We searched for the biaxial strain in the (110) plane that brings the density of YScInN3 (I4mm) to 5.86 g/cm³ within 0.02 g/cm³, using PET-OMat-S in UPET 0.3.1. The calculations are limited to 0, +1.5, +3 and +4.5 %.

The run at 0 % comes first and gives 6.10 g/cm³.

So far the result is too high, and stretching a crystal usually lowers its density. The search therefore moves to +3 %, with 5.87 g/cm³. That is within tolerance, so no further run is needed. The search took two runs.